Target: a change in volume per atom of −4.49 % for Si11Sn (Cm), within 0.30 %. The pressure is varied. Runs use r2SCAN in VASP 6.6.1. Runs are available only at 2, 4, 6 and 8 GPa.

Starting at 6 GPa gives −6.54 %. This is below the target. To find the direction, a second run is made at 8 GPa. It gives −8.31 %. A straight line through the two latest runs meets the target at about 3.7 GPa. At 4 GPa, the nearest setting, the run gives −4.59 %. That is close enough to −4.49 %. Search done after three runs.

All runs are listed below in the order in which they were made.

| pressure (GPa) | change in volume (%) |
|---|---|
| 6 | −6.54 |
| 8 | −8.31 |
| 4 | −4.59 |